We look for a crystal among 10 crystals of four elements whose minimum direct gap is 1.8 eV, within 0.1 eV. The minimum direct gap is calculated with HSE06, using VASP, for one candidate after the other. The crystal structures were relaxed beforehand with PBE, a different method from the one used for these calculations.

Here are the candidates with their mean atomic mass, which is known in advance.

```
candidate   structure  mean atomic mass (u)
NaLaSO         P4/nmm                  52.5
ZrHfSnO6         P3m1                  53.8
Pb6Te3Se2S         C2                 151.3
Cs2Sc2SO3        R-3m                  54.5
GaIn3As2P2      P-4m2                  78.2
AlInAsP           R3m                  61.9
ZrCdSeC          P3m1                  73.7
Li2TaCo3O8       R-3m                  35.7
LaAl2BiO6         R32                  49.8
KLaHf2O6       P4/mmm                  63.1
```

The choice of candidate is guided by earlier results for crystals of four elements, in which a higher mean atomic mass mostly came with a smaller minimum direct gap.

The first candidate is Cs2Sc2SO3, with a minimum direct gap of 4.1 eV.

Since the result is above the target, we look for a higher mean atomic mass. GaIn3As2P2, at 78.2 u, gives 0.7 eV.

The linear estimate from the last two results is a mean atomic mass of about 70.5 u. The closest remaining candidate is ZrCdSeC, with 73.7 u, and it yields 1.8 eV.

This crystal is the one we were looking for, so the search ends after three runs.